Candidate by candidate, PBE calculations in VASP 6.6.1 test 13 crystals that contain boron for an effective electron mass within 0.010 mₑ of 0.405 mₑ. Earlier calculations already give the band gap of each candidate, listed below.

```
candidate     structure  band gap (eV)
ScAlGaBP4            Pm           0.74
BSbO4            P3_121           2.25
Sr4MgZnB4O12       C2/m           4.10
SrCaLi8B4O12       P2/m           4.58
Al4B2P5N             P1           1.11
AlBSbP              R3m           0.76
AlIn2BO6            R32           2.08
B8BiSb3As4        I-4m2           0.76
K2ZrAlBO6           R3m           3.46
KBH4              F-43m           6.19
B2TeS2           I4_1md           1.81
Y2AlBN4              Cm           1.80
BaScAlB2O7           R3           4.53
```

For crystals that contain boron, earlier results link the two properties: where the band gap is larger, the effective electron mass is mostly larger too. That pattern steers the search.

The search starts with AlIn2BO6. Its effective electron mass is 0.322 mₑ.

That is too low, so we pick a crystal with a larger band gap: K2ZrAlBO6, with 3.46 eV. It gives 0.514 mₑ.

The last two results, joined by a straight line, suggest a band gap of about 2.68 eV. Among those left, BSbO4 (2.25 eV) fits best. Its result is 0.487 mₑ.

Here the trail runs out. To reach 0.405 mₑ, the crystal should have a band gap between 2.08 eV and 2.25 eV, judging by the results so far and the rule that steers the search. None of the remaining candidates lies in that range. The nearest result comes from BSbO4, which reaches 0.487 mₑ.